Calculations with r2SCAN in VASP 6.6.1 were used to establish the strain along [001] under uniaxial stress at which SiGe2Sn (P-4m2) attained a mean nearest-neighbour distance of 2.5123 Å, with a tolerance of 0.0007 Å. The grid of settings comprised 0, +1.2, +2.4 and +3.6 % only.

At +1.2 %, the initial calculation yielded 2.5076 Å. The run so far had given a value that was too low. The next setting, +2.4 %, was taken on the side indicated because stretching a crystal usually moves its atoms apart. It yielded 2.5123 Å. With this result inside the tolerance, the search ended.